## Finding the biaxial strain in the (0001) plane at which ZnGeO3 (R-3) reaches a chosen strain normal to the plane

This part asks at which biaxial strain in the (0001) plane the strain normal to the plane of ZnGeO3 (R-3) comes to 0.8 %, with a tolerance of 0.2 %. To answer this, calculations were run with r2SCAN in the unnamed code. Calculations can only be carried out at the following settings: -2.4, -1.2, +1.2 and +2.4 %.

The first run, at -2.4 %, gives 1.8 %.

The current result is too high. From physics it is known that a crystal that is stretched in a plane usually gets thinner across it. Following this, the next run used -1.2 % and gave 0.9 %. This meets the target of 0.8 % within the tolerance, and the search ends.